I went looking among 12 crystals of space group Cmmm that contain platinum for one with a maximum atomic spin moment of 3.452 μB (tolerance 0.100 μB), running GPAW with PBEsol on one candidate after another. The table below lists the mean nearest-neighbour distance of each candidate, which I took from earlier calculations.

<table>
<tr><th>candidate</th><th>mean nearest-neighbour distance (Å)</th></tr>
<tr><td>Fe9PtSn2</td><td>2.597</td></tr>
<tr><td>Fe2NiPt</td><td>2.568</td></tr>
<tr><td>Fe4Co5Pt</td><td>2.407</td></tr>
<tr><td>Co2NiPt</td><td>2.527</td></tr>
<tr><td>Mn2NiPt</td><td>2.606</td></tr>
<tr><td>YNi2Pt3</td><td>2.587</td></tr>
<tr><td>Fe2PdPt</td><td>2.657</td></tr>
<tr><td>MnPt7</td><td>2.717</td></tr>
<tr><td>Ni3Pt</td><td>2.543</td></tr>
<tr><td>CrPt5</td><td>2.700</td></tr>
<tr><td>MnPt5</td><td>2.714</td></tr>
<tr><td>Fe3Co4Pt</td><td>2.431</td></tr>
</table>

Earlier results for crystals of space group Cmmm that contain platinum show that those with a larger mean nearest-neighbour distance mostly have a larger maximum atomic spin moment, so I used that to guide my choice.

1. I started with Fe4Co5Pt, whose maximum atomic spin moment came out at 2.595 μB.
2. As the last result was too low, the search moved to a larger mean nearest-neighbour distance and took Ni3Pt (2.543 Å), giving 0.801 μB.
3. This didn't follow the rule: Ni3Pt took me further from the target. Evidently mean nearest-neighbour distance doesn't decide everything, so I continued. As the last result was too low, the search moved to a larger mean nearest-neighbour distance and took MnPt7 (2.717 Å), giving 3.520 μB.

So this is the crystal I was looking for, and I stopped after three runs.